## Picking a crystal from crystals that contain rhodium by its density

Which of 13 crystals that contain rhodium has a density of 5.9 g/cm³, within 0.2 g/cm³? To find out, the density is calculated with PBE in CP2K 2026.2, one candidate at a time. The mean atomic mass of all candidates is already available and is shown below.

```
candidate,structure,mean atomic mass (u)
Al4CuRh,Cmmm,45.7
Al8CoCuRh2,Cmmm,45.3
YRh2,cubic Laves,98.2
Ba2Rh2N3F3,Fmm2,57.9
Lu2CoRhC2,Pmmm,89.3
Al2CuRh,P2/m,55.1
NiPdRh4S8,F-43m,59.5
YRh2Si2,I4/mmm,70.2
Cu2Rh,I4/mmm,76.7
RhIr3,Cu3Au type,169.9
Rh3Pb2Se2,R-3m,125.9
Al5NiRh2,Pmm2,49.9
Al2CuRh,P4mm,55.1
```

For crystals that contain rhodium, previous calculations show that those with a higher mean atomic mass usually also have a higher density, and the search makes use of this trend.

The first candidate is Al8CoCuRh2, and its density comes out at 4.6 g/cm³. That is too low, so the next candidate should have a higher mean atomic mass: Ba2Rh2N3F3, with 57.9 u. It gives 4.9 g/cm³. A straight line through the last two results puts the target at a mean atomic mass of about 99.9 u. Of the crystals left, YRh2 comes closest with 98.2 u, and it gives 9.0 g/cm³. Following a straight line through the last two points leads to a mean atomic mass of about 67.7 u. The best match left is YRh2Si2, with 70.2 u, and the calculation returns 7.0 g/cm³. Since the value is above the target, the search moves to a crystal with a lower mean atomic mass, namely NiPdRh4S8 (59.5 u), which gives 5.7 g/cm³. That is within the tolerance, so this crystal is the one the search was looking for, found after five runs.